The aim is to find, among 12 crystals that contain nitrogen, a crystal whose maximum zone-centre phonon frequency without LO shift is 561.42 cm⁻¹ to within 20.00 cm⁻¹. Each candidate is calculated in turn with WC using SIESTA 5.4.2.

From earlier calculations, the bulk modulus of each candidate is already known:

| candidate | structure | bulk modulus (GPa) |
|---|---|---|
| YScN2 | P4/mmm | 179 |
| AlN | rock salt | 259 |
| GaN | rock salt | 240 |
| Cd3BN3 | P4/mmm | 121 |
| YIn2N3 | P-3m1 | 173 |
| HfMoN2 | P-6m2 | 258 |
| HfCdN2 | I4_1/amd | 190 |
| ZrN | rock salt | 266 |
| Sc3TiN4 | Pm-3m | 232 |
| MgGeN2 | R3m | 128 |
| Ti2N2O | I4/mmm | 179 |
| ScN | rock salt | 213 |

Since earlier results for crystals that contain nitrogen show that a higher bulk modulus mostly comes with a lower maximum zone-centre phonon frequency without LO shift, that relation is used to decide which candidate to try.

The first candidate is GaN, and its maximum zone-centre phonon frequency without LO shift comes out at 249.85 cm⁻¹. The result is too low, so a crystal whose bulk modulus is lower comes next. That is HfCdN2 (190 GPa), which gives 519.48 cm⁻¹. As the result lies below the target, the search continues with YScN2, where the bulk modulus is lower at 179 GPa, and obtains 528.36 cm⁻¹. A straight line through the last two results puts the target at a bulk modulus of about 138 GPa. Of the remaining candidates, MgGeN2 comes closest at 128 GPa, and it gives 800.19 cm⁻¹. Drawing a straight line through the two most recent results suggests a bulk modulus near 173 GPa, so the next candidate is YIn2N3, with 173 GPa, which yields 564.25 cm⁻¹. This is the one we were after, which ends the search after five runs.